Screening crystals that contain boron for a target minimum direct gap

The goal is a minimum direct gap of 2.42 eV, to within 0.10 eV, among 15 crystals that contain boron. Candidates are calculated one after another with r2SCAN in the unnamed plane-wave code. The volume per atom of each candidate is known from earlier calculations:

| candidate | structure | volume per atom (Å³) |
|---|---|---|
| AlAg2BS4 | I-4 | 18.644 |
| AlInBP3 | Cm | 18.665 |
| AlGaBN3 | P3m1 | 9.269 |
| Ga7BP8 | Pm | 18.988 |
| Al3Ga2BN6 | P3m1 | 10.028 |
| AlB3P4 | P-43m | 13.852 |
| AgSnBO4 | I-4 | 13.350 |
| Ga7BN8 | Pm | 10.553 |
| AlB4As2P3 | R3m | 14.130 |
| Sc4InBAs6 | P3m1 | 24.590 |
| Al3B2AsP4 | R3m | 17.436 |
| Al5B3N8 | Pm | 8.676 |
| Ca3LiMgB3N6 | R-3m | 11.985 |
| AlB2Sb3 | C222_1 | 21.619 |
| InCu2BS4 | I-4 | 17.464 |

Among crystals that contain boron, a larger volume per atom has mostly gone with a smaller minimum direct gap in earlier results, and the search uses this.

The calculation for AlB3P4, the first candidate, yields 1.22 eV. Too low, so next comes a crystal with a smaller volume per atom: AlGaBN3, at 9.269 Å³. It gives 3.82 eV. A straight line through the last two results puts the target at a volume per atom of about 11.737 Å³. Nearest among the rest is Ca3LiMgB3N6 (11.985 Å³), which gives 3.22 eV. The result is above the target. We move to a larger volume per atom and take AgSnBO4 (13.350 Å³), which gives 1.57 eV. No crystal was found. Judging by the results and the search rule, the volume per atom should lie between 11.985 Å³ and 13.350 Å³, yet every remaining candidate falls outside this interval. Closest was Ca3LiMgB3N6, with 3.22 eV.